Reaching a set band gap in Cu3BiS3 (P2_12_12_1) by adjusting the biaxial strain in the (100) plane

At which biaxial strain in the (100) plane does the band gap of Cu3BiS3 (P2_12_12_1) come to 1.551 eV, within 0.020 eV? Calculations with HSE06 in VASP answer this. Before these calculations, the crystal structures had been relaxed with PBE. At present, the runs are limited to -3.6, -2.4, -1.2 and 0 %.

The first run, at -2.4 %, gives 1.314 eV. At this point the value is too low. To find out which way to go, a run at -1.2 % is added, and it gives 1.422 eV. By a linear estimate from the last two runs, the target lies at about +0.2 %. Running at 0 %, the nearest available setting, gives 1.546 eV. That result is close enough to 1.551 eV, and the search stops after three runs.

For reference, the runs described above appear in the following table in the sequence in which they were performed.

| strain (%) | band gap (eV) |
|---|---|
| -2.4 | 1.314 |
| -1.2 | 1.422 |
| 0 | 1.546 |